We screen 9 crystals of space group Pm-3 that contain molybdenum for a transverse speed of sound of 2.74 km/s, allowing 0.03 km/s, with sequential PET-OMAD-S calculations in UPET. We list the known mean atomic mass of the candidates below.

| candidate | mean atomic mass (u) |
|---|---|
| GaMo6Bi | 107 |
| GaMo6P | 85 |
| PtRhMo6 | 109 |
| CuPtMo6 | 104 |
| GaMo6Sb | 96 |
| Mo6SiGe | 85 |
| PtIrMo6 | 120 |
| GaMo6As | 90 |
| AgPtMo6 | 110 |

The choice of candidates follows a trend seen in earlier results for crystals of space group Pm-3 that contain molybdenum. In these, a higher mean atomic mass usually comes with a lower transverse speed of sound. The search begins with GaMo6P, which yields 3.61 km/s. The value exceeds the target. We therefore choose AgPtMo6, whose mean atomic mass is higher at 110 u, and obtain 2.76 km/s. This crystal is therefore the one we look for, and the search ends.